From a set of 11 crystals that contain nitrogen, a crystal with a density of 4.85 g/cm³ is sought, with a tolerance of 0.20 g/cm³. The density is computed for one candidate at a time using PBEsol in VASP. The known values of mean atomic mass for the candidates are given below.

```
candidate      structure  mean atomic mass (u)
ZrTaVN3              P-6                    61
CoN          zinc blende                    36
TiAlN2            P4/nmm                    26
Ga8As2PN5           Imm2                    51
Ta5VC3N3            Imm2                    86
Al2BN3             I-4m2                    18
TaVCN              P-6m2                    64
GaAl3N4             R-3m                    26
Sc9AlIn2N12         C2/m                    35
LaFe2AsN            Cmcm                    68
NaH2N                I-4                    10
```

Previous calculations on crystals that contain nitrogen show a tendency for the density to be higher when the mean atomic mass is higher. This tendency informs the choice of the next candidate. The first candidate is Sc9AlIn2N12, whose density comes out as 5.12 g/cm³. The value lies above the target. The search therefore moves to TiAlN2, whose mean atomic mass of 26 u is lower, and obtains 4.82 g/cm³. The value agrees with the target of 4.85 g/cm³ within the tolerance, so this crystal is the one being looked for.